The task is to find, among 11 sheets that contain selenium, a crystal whose interlayer binding energy is 0.21 J/m² within 0.01 J/m². I run LDA in Quantum ESPRESSO for one candidate after another. For each candidate, the layer spacing is known from earlier work, and I collect the values in the following table.

| candidate | form | layer spacing (Å) |
|---|---|---|
| MoTeSe | parallel, Se over Te | 7.40 |
| WSe2 | turned 180°, Se over a hollow | 6.57 |
| SnSe2 | parallel, Se over Se | 6.81 |
| ZrSeS | turned 180°, S over Se | 6.38 |
| WSeS | turned 180°, S over W | 6.23 |
| PtSe2 | parallel, Se over a deeper Se | 4.85 |
| NbSe2 | turned 180°, Se over a hollow | 6.05 |
| MoSe2 | parallel, Se over a hollow | 6.34 |
| NbTeSe | turned 180°, Se over a hollow | 6.34 |
| PtTeSe | turned 180°, Te over Te | 5.27 |
| Ga2TeSe | turned 180°, Te over a hollow | 7.92 |

In earlier results for sheets that contain selenium, the layer spacing and the interlayer binding energy mostly move in opposite directions: a larger layer spacing usually means a lower interlayer binding energy. I let this guide the search. I begin the search with Ga2TeSe and obtain 0.16 J/m². This is too low, so I take a crystal with a smaller layer spacing next: MoTeSe, whose layer spacing is 7.40 Å. It gives 0.09 J/m². The rule of thumb fails for MoTeSe, whose result moved away from the target. Clearly layer spacing does not decide everything. I continue. Since the value is too low, I move to MoSe2, whose layer spacing is smaller at 6.34 Å. The result is 0.22 J/m². This is the crystal I was looking for, so the search ends after three runs.